Finding the right pressure for a target minimum direct gap of CsRbPtCl6 (F-43m)

We want to find the pressure at which CsRbPtCl6 (F-43m) has a minimum direct gap of 3.203 eV, to within 0.030 eV. The calculations use HSE06@PBE in GPAW 26.7.0. For the structures, we relied on a prior relaxation with PBE. Only the settings 0, 1.5, 3, 4.5 and 6 GPa can actually be computed here.

Starting at 0 GPa, we obtain 3.365 eV. We started at the edge of the range and landed too high. From here the search can only go one way, so we try 3 GPa. This gives 3.043 eV. Drawing a straight line through the last two results, we expect the target at about 1.5 GPa. At 1.5 GPa, the nearest setting we can use, the result is 3.182 eV. So 1.5 GPa does it, with 3.182 eV. That took three runs.

All runs so far, listed in the order they were done:

| pressure (GPa) | minimum direct gap (eV) |
|---|---|
| 0 | 3.365 |
| 3 | 3.043 |
| 1.5 | 3.182 |